AgInTe2 (I-42d): matching a target volume per atom by adjusting the share of Te replaced by Se

Our aim is a volume per atom of 30.15 Å³ for AgInTe2 (I-42d), within 0.30 Å³. The setting to vary is the share of Te replaced by Se, and each run is a PET-MAD-S 1.6+D3(BJ) calculation in UPET 0.3.1. Runs can be done at 0, 25, 50, 75 and 100 %, but not at any setting in between or beyond.

A first calculation at 100 % yields 27.48 Å³. The first run used the setting at one end of the range, and its value came out too low. That leaves only settings on one side, so the next run uses 50 %. It gives 30.27 Å³. That meets the target of 30.15 Å³. The search is complete after two runs. Interpolation between the runs places exactly 30.15 Å³ at about 52.2 %.